In2NiAg (P3m1): lattice parameter c controlled by pressure

Which pressure gives In2NiAg (P3m1) a lattice parameter c of 8.5769 Å, to within 0.0100 Å? PET-OMAD-S runs in UPET settle this. The accessible settings are limited to 0, 4, 8, 12 and 16 GPa.

First run: 0 GPa, giving 8.7417 Å. The result so far is too high. As pressure usually shortens the lattice parameters, the search moves to 4 GPa, which yields 8.6767 Å. By a straight line through the last two points, the target lies at about 10.1 GPa. 12 GPa is nearest and gives 8.5722 Å. This lies within the tolerance of the target, so no further run is needed. Total: three runs.